We search among 12 crystals of space group R-3m for one with a volume per atom of 9.948 Å³ within 0.700 Å³, computing one candidate at a time with vdW-DF-C09 in SIESTA.

For each candidate we already know the mean atomic mass, given below:

```
candidate	mean atomic mass (u)
CsYSe2	94.9
As	74.9
CsScSe2	84.0
NiSb2Te4	116.1
MgHgO2	64.2
NiBr2	72.8
LiAlO2	16.5
NaN3	16.3
MoS2	53.4
LiLaBr4	77.6
Zr4WC5	60.9
Ti5C2N3	30.5
```

Among crystals of space group R-3m, a higher mean atomic mass mostly goes with a larger volume per atom, according to earlier results. We use this to pick the next candidate. The search opens with As. Its volume per atom is 21.775 Å³. This is too high, so we take a crystal with a lower mean atomic mass next: LiAlO2, whose mean atomic mass is 16.5 u. It gives 8.227 Å³. Drawing a straight line through the last two results, we expect the target at a mean atomic mass of about 23.9 u. The nearest candidate left is Ti5C2N3 (30.5 u), which yields 9.627 Å³. This crystal matches the target of 9.948 Å³, and the search stops after three runs.